# Crystals that contain tin: selection by elastic constant C11

Using SevenNet-0 in SevenNet, the elastic constant C11 is calculated for candidates from a set of 16 crystals that contain tin, one after another, until one reaches 107.91 GPa within 10.00 GPa.

The following table summarizes the formation energy of the candidates, as obtained in earlier calculations.

```
candidate            formation energy (eV/atom)
NiCuSn (P3m1)                             0.096
LiGaSn2O6 (R3)                           -1.753
GaAgSn2O6 (R3)                           -1.371
Ca3SnSe (Pm-3m)                          -0.926
CuSnO3 (R-3)                             -1.092
Ba4ZrSn3O12 (Im-3m)                      -2.506
Si3SnC2 (P3m1)                            0.549
Au5PdSn6 (P-3m1)                         -0.251
Sn4PbTe4Se (I4/mmm)                      -0.368
ZrSiGeSnO8 (I-4m2)                       -2.316
In2CuSnO6 (P-6m2)                        -1.261
MgZnGeSnO6 (R3)                          -1.852
CaTi2Sn2 (P4/nmm)                        -0.137
SnO2 (P3_221)                            -1.368
SnPb3Te3Se (P4/mmm)                      -0.434
Ba3Ti2SnO9 (P-3m1)                       -2.835
```

In earlier results for crystals that contain tin, those with a higher formation energy mostly had a lower elastic constant C11. The search relies on this trend when choosing candidates.

For the first candidate, Si3SnC2, the calculated elastic constant C11 is 94.95 GPa. Since the result is below the target, a crystal with a lower formation energy is chosen next. This is NiCuSn, whose formation energy is 0.096 eV/atom, and its result is 101.91 GPa. This is close enough to the target of 107.91 GPa, and the search among the crystals ends here.